### Which of the crystals that contain tellurium has the wanted band gap

Using HSE06@PBE in GPAW, we calculate the band gap of 9 crystals that contain tellurium one by one until one reaches 1.25 eV, within 0.02 eV. The crystal structures were relaxed beforehand with PBE+D3(BJ), a different method from the one used for the values here.

The table below lists each candidate with its mean atomic mass, which is known in advance.

```
candidate       structure  mean atomic mass (u)
BiSb3Te5Se             Cm                 129.1
InTe                P-6m2                 121.2
Al3Ga5Te2Se3S3       P3m1                  63.6
W2TeS3             Pmc2_1                  98.6
Ga4Te2SeS              Pm                  80.6
LaAgTeSe              R3m                 113.3
In4Te2SeS              Cm                 103.2
Mo4TeSe6S              Pm                  84.8
Ga4Te2SeS              Cm                  80.6
```

Within crystals that contain tellurium, the band gap has mostly been smaller where the mean atomic mass is higher, according to earlier results. This rule, limited to crystals that contain tellurium, steers the choice of candidates.

First calculated is W2TeS3, and the result is 1.18 eV. The value is too low. A lower mean atomic mass should help, so Mo4TeSe6S (84.8 u) is next. Its result is 1.03 eV. This is a step in the wrong direction. For Mo4TeSe6S the mean atomic mass did not predict the result well, which shows that other factors matter too. The search goes on. Since the result lies below the target, we turn to a crystal with a lower mean atomic mass. This is Ga4Te2SeS (Pm), at 80.6 u, and it gives 1.03 eV. The result falls short, and the next choice is Al3Ga5Te2Se3S3, whose mean atomic mass of 63.6 u is lower. It yields 1.26 eV. This crystal is the one that was looked for, so the search ends here.